Screening crystals that contain gallium for a target effective electron mass

To find a crystal among 13 crystals that contain gallium whose effective electron mass equals 0.220 mₑ within 0.010 mₑ, we calculated the effective electron mass candidate by candidate using revTPSS in VASP.

Values of the band gap for all candidates are available from earlier calculations and are listed below.

```
candidate	band gap (eV)
Ga3InSbP3 (Cm)	0.529
AlGaIn2P4 (I-4)	1.569
Ga2CS (P3m1)	1.212
GaAlN2 (P3m1)	2.574
LuAlGa2O6 (R3)	3.365
Ga4InAs5 (I-4)	0.415
AlGaCu2O4 (P-3m1)	1.269
AlGa4As5 (I-4)	0.962
Ga6In2SbAsP6 (P1)	0.748
Ga3InAsP3 (Cm)	1.050
GaInP2 (P-4m2)	1.010
GaAlAs2 (R3m)	1.157
YAlGaN3 (Imm2)	1.448
```

Among crystals that contain gallium, earlier results indicate that a larger band gap is mostly accompanied by a larger effective electron mass. This relation was used to select the next candidate.

1. The initial calculation, for YAlGaN3, gives 0.179 mₑ.
2. This is below the target, so we turned to a crystal with a larger band gap, namely AlGaIn2P4 (1.569 eV), which gives 0.134 mₑ.
3. The value for AlGaIn2P4 departs further from the target, against the expected trend, so the band gap evidently does not determine the outcome on its own. We nevertheless continued the search. As the value lies below the target, the search continued with GaAlN2, which has a larger band gap of 2.574 eV and gives 0.223 mₑ.

With agreement within the tolerance, this crystal is the one sought, found after three runs.